### Setting the density of MnNi (CsCl type) by adjusting the pressure

The aim is to find the pressure at which the density of MnNi (CsCl type) equals 8.22 g/cm³ to within 0.03 g/cm³. I use PBEsol calculations carried out with Quantum ESPRESSO 7.5. Calculations were feasible at 0, 5, 10 and 15 GPa and at no other setting.

At 0 GPa, the first calculation yields 8.00 g/cm³. At this point my result was too low. It is known that pressure raises the density, so the next setting I chose was 10 GPa, and it yielded 8.41 g/cm³. From a linear estimate based on the last two runs, I expect the target near 5.4 GPa. I run the closest available setting, 5 GPa, and obtain 8.21 g/cm³. This is close enough to 8.22 g/cm³ to meet the tolerance, and I stopped there.

All calculations described above appear in the following table, in the order they were made.

| pressure (GPa) | density (g/cm³) |
|---|---|
| 0 | 8.00 |
| 10 | 8.41 |
| 5 | 8.21 |